Tuning the transverse strain of AlGa3As3P (Amm2) by strain along [010] under uniaxial stress

Calculations with GFN1-xTB, performed in tblite 0.8.0, are used to determine the strain along [010] under uniaxial stress at which AlGa3As3P (Amm2) attains a transverse strain of -0.205 %, within 0.040 %. Calculations can be carried out only at the following settings: -1.6, -0.8, +0.8 and +1.6 %.

Starting at +1.6 %, the calculation gives -0.399 %.

At this stage the result was too low. It is known that a crystal that is stretched in one direction usually shrinks across it. Accordingly, the search moved to +0.8 %, where the calculated value was -0.191 %.

This result lies within the tolerance, and the search ended.

Interpolation between the runs places exactly -0.205 % at about +0.854 %.